The biaxial strain in the (001) plane is varied until the density of MgZn3O4 (Cm) equals 4.668 g/cm³ to within 0.008 g/cm³. Each run is a calculation with PW91 in SIESTA 5.4.2. Calculations are available only at the following settings: 0, +1.5, +3 and +4.5 %.

A first calculation is carried out at 0 %. It gives 4.785 g/cm³. The present value is too high. As stretching a crystal usually lowers its density, the appropriate next setting is +3 %. The calculation at this setting gives 4.666 g/cm³. The result matches the target within the tolerance, and the workflow stops after two runs. From the runs on either side, the setting that gives exactly 4.668 g/cm³ is estimated by interpolation to be about +2.95 %.